Searching among crystals of 5 elements for a wanted effective electron mass

Among 16 crystals of 5 elements, we look for one with an effective electron mass of 0.512 mₑ, to within 0.020 mₑ. Calculations use r2SCAN in the unnamed code, one candidate per run. The geometries were taken from an earlier relaxation with PBEsol. The table below lists the band gap for each candidate, taken from earlier calculations.

| candidate | structure | band gap (eV) |
|---|---|---|
| BaSrZrSnO6 | P4_2/m | 4.8 |
| Al3Ga5InSb3As6 | P31m | 0.5 |
| Li4Zn2SiGeO8 | Pm | 4.2 |
| Zn2CdHgTe2Se2 | Pm | 0.6 |
| Zn2CdHgTe2Se2 | Pc | 0.7 |
| YAl4Ga4InN10 | Pm | 1.7 |
| MgCdGeSnO6 | R3 | 2.2 |
| Al3Ga2InAs5P | Cm | 1.5 |
| Li4Hg2SiGeO8 | Pm | 1.8 |
| Sc2AlGaSiO8 | Cm | 4.2 |
| Zn4AsPH2O10 | P1 | 3.4 |
| Ba3SrZr2Pb2O12 | I4mm | 1.0 |
| Y4AlGaIn4N10 | Pm | 1.9 |
| Li4Mg2SiGeO8 | Pm | 5.0 |
| LuScSiGeO7 | P1 | 5.2 |
| Al5In2Sb4AsP2 | Cm | 0.9 |

Among crystals of 5 elements, a larger band gap has mostly gone with a larger effective electron mass in earlier results, and this guides which candidate we try.

Candidate one: YAl4Ga4InN10. Result: 0.340 mₑ. The result is below the target, which points to a crystal with a larger band gap. For Zn4AsPH2O10, with a band gap of 3.4 eV, the value obtained is 0.400 mₑ. Because the result is too low, Li4Zn2SiGeO8 is calculated next. Its band gap of 4.2 eV is larger, and it yields 0.429 mₑ. That's too low, so next is a crystal with a larger band gap: BaSrZrSnO6, at 4.8 eV. It gives 0.500 mₑ. That matches the target within the tolerance. This crystal is the one we were looking for.